**Choosing from crystals of space group P1 on the basis of transverse speed of sound**

Candidates are drawn from 11 crystals of space group P1, and for each in turn the transverse speed of sound is calculated with PET-MAD-S 1.6+D3(BJ) in UPET. The aim is a value of 1.5 km/s, within 0.1 km/s. The volume per atom of each candidate is known from earlier calculations and is listed below.

```
candidate,volume per atom (Å³)
Ga6In6Sb9AsP2,29.2
TaNb2VO10,13.3
TaNbP2,15.6
Al4Cu4TeSe3S4,20.2
GeSnTeS3,27.9
AlGa3In2AsP5,22.1
Al2Ga3InN6,11.6
GeSnTe3S,32.5
Rb4B4Se5S7,23.9
Ga2In2Sb2AsP,27.2
V4AlGaBi2O16,11.3
```

Earlier results for crystals of space group P1 show that those with a larger volume per atom mostly have a lower transverse speed of sound. This guides the choice of candidate.

The first calculation, for Ga6In6Sb9AsP2, yields 2.2 km/s. The value lies above the target, so GeSnTe3S, whose volume per atom of 32.5 Å³ is larger, is calculated next, giving 1.6 km/s. That result is within the tolerance, and this crystal is therefore the one sought.